Gap between filled and empty levels across nitrogen-doped crystals: a targeted search

Aim: to find which of 12 nitrogen-doped crystals has a gap between filled and empty levels of 0.51 eV, within 0.04 eV. The gap between filled and empty levels is calculated with PBEsol in Quantum ESPRESSO, one candidate at a time. The table below lists the change in volume per atom of each candidate, taken from earlier calculations.

\begin{tabular}{lrrr}
\hline
candidate & crystal structure & defect & change in volume (\%) \\
\hline
Ga3PO7 & R3m & N-doped, cell of 33 atoms & 0.7 \\
SiO2 & P3\_121 & N-doped, cell of 27 atoms & 0.8 \\
Si5Ge & P2/m & N-doped, cell of 24 atoms & -5.3 \\
Ta2O5 & C2/m & N-doped, cell of 28 atoms & 0.8 \\
Ba3SrNb2O9 & P-3m1 & N-doped, cell of 30 atoms & 0.5 \\
Si3GeO8 & P-4 & N-doped, cell of 24 atoms & 1.4 \\
CsO & Immm & N-doped, cell of 32 atoms & 0.6 \\
Al2AsP & P3m1 & N-doped, cell of 48 atoms & -2.6 \\
KBe2BO3F2 & R32 & N-doped, cell of 36 atoms & 0.6 \\
MnO & R-3m & N-doped, cell of 28 atoms & -1.6 \\
ScInSi2O7 & C2 & N-doped, cell of 33 atoms & 0.6 \\
HfSi4C5 & I-4 & N-doped, cell of 40 atoms & -0.6 \\
\hline
\end{tabular}

For nitrogen-doped crystals, previous results show that the gap between filled and empty levels is mostly larger where the change in volume per atom is larger. The next candidate is chosen with this in mind.

The calculation of N-doped Si5Ge, as first candidate, yields 0.00 eV.

Below target. Next: N-doped Al2AsP, larger change in volume per atom (-2.6 %). Result: 0.52 eV.

This is the crystal that was sought, and the search ends.